The aim is to find, among 13 crystals that contain tungsten, a crystal with a formation energy of 0.457 eV/atom within 0.100 eV/atom. Candidates are calculated one after another with r2SCAN in VASP 6.6.1.

Below, the mean nearest-neighbour distance of each candidate is given as found in earlier calculations.

| candidate | structure | mean nearest-neighbour distance (Å) |
|---|---|---|
| WAs | wurtzite | 2.51 |
| Hf3WMo2N6 | P-62m | 2.18 |
| CrW2MoO12 | I4/mmm | 1.84 |
| LiW | Pmma | 2.55 |
| Ta2Nb2WMoP6 | Amm2 | 2.49 |
| TiAlWC | P-3m1 | 2.28 |
| W2SiGeO8 | I-4 | 1.83 |
| WP | WC type | 2.46 |
| MnWB4 | P2_1/m | 1.89 |
| TaNbW2O8 | Pm | 1.98 |
| Mg6WSO12 | R-3 | 1.86 |
| VWSi2C4 | P3m1 | 1.91 |
| ZrWC2 | Pmm2 | 2.22 |

Earlier results indicate that, for crystals that contain tungsten, the formation energy is mostly higher where the mean nearest-neighbour distance is larger. The choice of candidates follows this pattern. We start with Ta2Nb2WMoP6, which gives -0.886 eV/atom. The result lies below the target. The next candidate therefore has a larger mean nearest-neighbour distance: LiW, at 2.55 Å, which gives 0.680 eV/atom. A linear estimate based on the last two results points to a mean nearest-neighbour distance of about 2.54 Å, and WAs, the nearest remaining candidate at 2.51 Å, yields 0.504 eV/atom. This crystal is the one that was looked for, and the search ends here.